## What share of S replaced by Se brings Zn2CdHgS4 (Pm) to the wanted bulk modulus

The task is to find the share of S replaced by Se at which Zn2CdHgS4 (Pm) has a bulk modulus of 63.81 GPa, to within 0.50 GPa. The bulk modulus is calculated with PBEsol in the unnamed plane-wave code. The available settings are 0, 25, 50, 75 and 100 %, and no other values can be run.

A first run is made at 75 %, and it gives 58.11 GPa. The first result falls short of the target. A second point is needed to see the direction, so we calculate at 25 % and get 63.47 GPa. The search is therefore complete after two runs, with the result within the tolerance.